Screening crystals of space group Amm2 for a target Debye temperature

The task in this entry is to find, among 11 crystals of space group Amm2, one whose Debye temperature is 463.99 K within 10.00 K. Each candidate is calculated separately with PET-OMat-S in UPET.

The volume per atom of each candidate is known from earlier calculations and is listed below.

| candidate | volume per atom (Å³) |
|---|---|
| Nb3CN2 | 11.93 |
| TaWMoP3 | 15.02 |
| VCr3B3C | 8.34 |
| NbMnB2 | 10.13 |
| Co3Ni3W2 | 11.69 |
| Fe6CoPd | 12.25 |
| TiTaCo12W2 | 11.65 |
| GdYGe2 | 23.47 |
| TiNbAl3RhRu4 | 14.39 |
| FeCoB2 | 7.86 |
| TaReMoP3 | 14.85 |

In earlier results for crystals of space group Amm2, crystals with a larger volume per atom mostly had a lower Debye temperature. I rely on this when picking the next candidate. Beginning with NbMnB2, I get 742.16 K. That is too high, so I turn to a crystal with a larger volume per atom: TaReMoP3, whose volume per atom is 14.85 Å³. It gives 457.47 K. So this is the crystal the search was meant to find.